Here we search for the share of Al replaced by In that gives GaAlN2 (P3m1) a band gap of 0.286 eV, to within 0.100 eV. The calculations are done with WC, using SIESTA. It helps to know from the start that runs are possible only at 0, 33.3, 66.7 and 100 % and at no setting in between.

To start, we run the calculation at 0 %. It gives 2.837 eV.
A value that is too high at an extreme setting narrows the search a good deal: only the settings on one side are left. Following this, we move on to 66.7 %. The calculation gives 1.222 eV.
That step helped, but the target is still ahead. We continue in the same direction to 100 %, which gives 0.271 eV.
We have reached 0.286 eV within the tolerance, and the search ends here.
Interpolating between our results, we find that the value would be exactly 0.286 eV at about 99.5 %.